There are 16 films with (10-10) faces to choose from. The target is an electron affinity of 3.52 eV, with a tolerance of 0.09 eV. The candidates are calculated one after another with PBE in Quantum ESPRESSO.

The next table shows one value per candidate. It is the band gap, taken from earlier calculations.

| candidate | crystal structure | film | band gap (eV) |
|---|---|---|---|
| Si(10-10) | R-3 | 8.9 Å, H-capped | 0.787 |
| SiGe(10-10) | wurtzite | 6.8 Å, H-capped | 1.072 |
| MgZnO2(10-10) | R-3m | 3.5 Å | 1.428 |
| Zn3Si2GeN6(10-10) | P31m | 4.7 Å | 0.997 |
| ScAlN2(10-10) | R-3m | 4.4 Å | 0.159 |
| AlGa2In3As3P3(10-10) | P31m | 12.3 Å | 1.004 |
| LuF3(10-10) | P-3m1 | 6.7 Å | 6.943 |
| AlP(10-10) | wurtzite | 6.7 Å | 1.854 |
| GaN(10-10) | wurtzite | 13.9 Å | 1.488 |
| Al2GaB3P3N3(10-10) | P31m | 9.6 Å | 1.566 |
| CdSn2Te3(10-10) | P-3m1 | 15.5 Å | 0.370 |
| HfTiC2(10-10) | R-3m | 3.7 Å | 0.424 |
| GeC(10-10) | wurtzite | 16.9 Å, H-capped | 2.497 |
| K2PtF6(10-10) | P-3m1 | 15.3 Å | 2.444 |
| ScAl4N5(10-10) | – | 14 Å, Sc at the surface | 1.644 |
| CsTlI2(10-10) | P-3m1 | 13.5 Å | 2.908 |

We use a trend to guide the search. For films with (10-10) faces, earlier results link a larger band gap to a smaller electron affinity in most cases. The search begins with CdSn2Te3(10-10). Its electron affinity is 4.22 eV. This is too high. The next choice is ScAl4N5(10-10), which has a larger band gap of 1.644 eV. Its result is 1.94 eV. From the last two results, a straight line points to a band gap near 0.761 eV. Among those left, Si(10-10) has the closest value, 0.787 eV. The calculation gives 3.91 eV. A linear estimate from the last two results gives a band gap of about 0.957 eV. The closest remaining candidate is Zn3Si2GeN6(10-10), at 0.997 eV. Its result is 4.63 eV. The result for Zn3Si2GeN6(10-10) is further from the target than before. The rule of thumb predicted the opposite. So the band gap does not explain everything. The search continues from here. Since the value is too high, the search moves to a larger band gap. The next candidate is Al2GaB3P3N3(10-10), with 1.566 eV. It gives 3.53 eV. The target of 3.52 eV is met within the tolerance. The search over crystals took five runs.